**Selection among crystals that contain cadmium by band gap**

Among 15 crystals that contain cadmium, one with a band gap of 1.24 eV, within 0.08 eV, was searched for by calculating candidates one by one with LDA in Quantum ESPRESSO. For the geometries, we relied on an earlier relaxation with r2SCAN.

For every candidate, the mean atomic mass is available beforehand, as listed below.

| candidate | mean atomic mass (u) |
|---|---|
| CdSiP2 (I-42d) | 50.6 |
| Cd3HgSe4 (Pm) | 106.7 |
| MgZn2CdSi2O8 (C2) | 32.3 |
| Ga4CdAs4S (R3m) | 72.3 |
| CdHg3SeS3 (Amm2) | 111.2 |
| K4CdAsP (R3m) | 53.5 |
| Cd3Te2Se (Imm2) | 111.9 |
| Cd2TeSe (P3m1) | 107.8 |
| MgCd2Te2S (Imm2) | 89.4 |
| GaCd2AgSeS3 (Cm) | 72.2 |
| CdPtTeSe (P4/mmm) | 128.5 |
| ZnCd4SeS4 (Cm) | 72.2 |
| ScInCd2O5 (P6_3/mmc) | 51.6 |
| CdPb2SeS2 (I4/mmm) | 111.7 |
| Be5CdTe6 (P31m) | 76.9 |

Earlier results for crystals that contain cadmium show that those with a higher mean atomic mass mostly have a smaller band gap, and this trend guided the choice of candidates. With MgCd2Te2S as the first candidate, the band gap is 0.80 eV. The result falls short of the target. Moving to a lower mean atomic mass, we calculated Ga4CdAs4S (72.3 u) and obtained 0.18 eV. Against the expected trend, Ga4CdAs4S moved the result further from the target. Since the mean atomic mass does not account for everything, we continued. Next, MgZn2CdSi2O8 was chosen for its lower mean atomic mass of 32.3 u, since the previous value was too low. It yields 2.54 eV. Assuming a linear relation between the last two points, the target corresponds to a mean atomic mass of roughly 54.3 u. Among the candidates left, K4CdAsP is closest at 53.5 u, and it yields 0.59 eV. From the last two results, a straight line meets the target at a mean atomic mass of roughly 46.4 u. Among those left, CdSiP2 is nearest with 50.6 u, and its result is 1.24 eV. Since its value matches the target of 1.24 eV within the tolerance, this crystal is the one that was looked for.